## Finding the right pressure for a chosen lattice parameter a in CaCN2 (R-3m)

For CaCN2 (R-3m), the aim is a lattice parameter a of 3.5684 Å, within 0.0200 Å. The question is what pressure gets there, and r2SCAN calculations in GPAW answer it. Here the choice is restricted: a run can be set up at 0, 5, 10 and 20 GPa, but nowhere else.

To begin with, a calculation at 20 GPa yields 3.3593 Å. The result so far is too low, and physics points the way: pressure usually shortens the lattice parameters. Moving accordingly to 10 GPa gives 3.4951 Å. A linear estimate puts the target at about 4.6 GPa. With 5 GPa as the closest available setting, the calculation returns 3.5796 Å. That meets the target within the tolerance, so no further runs are needed.